# A search among crystals that contain cadmium for a wanted value of minimum direct gap

The question is which of 14 crystals that contain cadmium has a minimum direct gap of 0.596 eV, within 0.060 eV. The minimum direct gap was calculated for one candidate at a time, with revPBE in FLEUR MaX-R8.1. Structural relaxation was carried out separately, with PBE, prior to these calculations.

Each candidate's mean atomic mass, which was available beforehand, is given below.

| candidate | structure | mean atomic mass (u) |
|---|---|---|
| CdS | wurtzite | 72.2 |
| Cd2TeSe | P3m1 | 107.8 |
| Tl2CdGeTe4 | I-42m | 138.0 |
| Zn2CdHgS4 | P3m1 | 71.5 |
| CdTe | wurtzite | 120.0 |
| Mg2Cd2Te3Se | Amm2 | 91.9 |
| CdSe | zinc blende | 95.7 |
| ZnCd2S3 | I-4m2 | 64.4 |
| CdS | zinc blende | 72.2 |
| CdZnS2 | P3m1 | 60.5 |
| MgCd2O3 | P-3m1 | 49.5 |
| CdPbS2 | P3m1 | 95.9 |
| Mg6ZnCdO8 | C2/m | 28.2 |
| CdTe | zinc blende | 120.0 |

For crystals that contain cadmium, previous results indicate that the mean atomic mass and the minimum direct gap tend to move in opposite directions: where the mean atomic mass is higher, the minimum direct gap is mostly smaller. This informs the order of candidates. For the first candidate, CdS (zinc blende), the minimum direct gap comes out as 1.172 eV. Since the result is above the target, I chose a crystal with a higher mean atomic mass, namely CdSe (95.7 u), which gave 0.619 eV. This is close enough: CdSe gives 0.619 eV, so no further candidates were calculated.